Dependence of the band gap of Sr2TiSnO6 (I4/m) on the biaxial strain in the (100) plane

The aim is to find the biaxial strain in the (100) plane at which the band gap of Sr2TiSnO6 (I4/m) reaches 3.21 eV, within 0.02 eV. Calculations with PBEsol in GPAW 26.7.0 are used to answer this. Calculations are available only at the settings -4.5, -3, -1.5 and 0 %.

The search begins at 0 %, where the result is 3.08 eV.

The result of the first run, made at an end of the range, is too low. Only settings on one side are left, and -3 % comes next, giving 3.33 eV.

A linear estimate from the last two results places the target near -1.6 %. The closest setting that can be used is -1.5 %, and it yields 3.21 eV.

This meets the target of 3.21 eV within the tolerance, and the search concludes after three runs.